# Screening of crystals of space group P3m1 for a target value of volume per atom

The aim is to identify which of 15 crystals of space group P3m1 has a volume per atom of 12.090 Å³, within 0.800 Å³. The volume per atom is calculated for one candidate at a time with PBE in SIESTA. The candidates and their previously known mean atomic masses are as follows.

\begin{tabular}{lr}
\hline
candidate & mean atomic mass (u) \\
\hline
Si7C5 & 21 \\
Al3As2P & 44 \\
Si5Sn7 & 81 \\
HfSiC2 & 58 \\
AlGa2In3As6 & 80 \\
Tl2CO & 109 \\
Ni2AuPtSi2 & 94 \\
GaInBiAs & 117 \\
Zn5CoO6 & 40 \\
Ga2SbN & 69 \\
ScAl2BSb4 & 75 \\
Cu5Pd4Sn3 & 92 \\
MgCdTe2 & 98 \\
ZnHgSe2 & 106 \\
SiGe4C3 & 44 \\
\hline
\end{tabular}

Earlier results for crystals of space group P3m1 show that those with a higher mean atomic mass mostly have a larger volume per atom. This is used to guide the choice of candidates. The search begins with Si5Sn7, giving 29.675 Å³. To bring the value down, the search moved to a lower mean atomic mass: Si7C5, with 21 u, gave 12.019 Å³. The value falls within the tolerance, so the search was stopped at this crystal.